Finding a crystal with a chosen mean nearest-neighbour distance among crystals of space group R-3 that contain oxygen

Among 11 crystals of space group R-3 that contain oxygen, one with a mean nearest-neighbour distance of 2.0142 Å is wanted. Results within 0.0100 Å count as a match. The mean nearest-neighbour distance comes from r2SCAN calculations in the unnamed code, done for one candidate after another.

The following table gives the mean atomic mass of each candidate, which is already known.

| candidate | mean atomic mass (u) |
|---|---|
| LiAsO3 | 26.0 |
| YGaO3 | 41.3 |
| ZrCoO3 | 39.6 |
| LiNbO3 | 29.6 |
| Ba2LaRuO6 | 61.1 |
| ScInO3 | 41.6 |
| Y2ZnNiO6 | 39.8 |
| Ba2LaTaO6 | 69.1 |
| ScAlO3 | 24.0 |
| ScGaO3 | 32.5 |
| CoSnO3 | 45.1 |

The choice of candidate follows earlier results. For crystals of space group R-3 that contain oxygen, the mean atomic mass and the mean nearest-neighbour distance mostly rise together.

For the first run, I chose ScGaO3. Its calculated mean nearest-neighbour distance is 1.9660 Å.

Since the value is too low, the search moves to a higher mean atomic mass. The next candidate is Y2ZnNiO6, with 39.8 u. It gives 1.9555 Å.

With Y2ZnNiO6, the search moved in the wrong direction. This goes against the rule of thumb. Other things besides the mean atomic mass must matter. The next step follows. Since the value is too low, the search moves to a higher mean atomic mass. The next candidate is CoSnO3, with 45.1 u. It gives 2.0390 Å.

The last two results define a straight line. On this line, the target lies at a mean atomic mass of about 43.5 u. The next candidate is ScInO3, with 41.6 u. It gives 2.0782 Å.

The result for ScInO3 moved away from the target, against the rule of thumb. So the mean atomic mass is not all that counts. The search continues. Since the value is too high, the search moves to a lower mean atomic mass. The next candidate is YGaO3, with 41.3 u. It gives 2.0146 Å.

The target of 2.0142 Å is met within the tolerance. The search over crystals took five runs.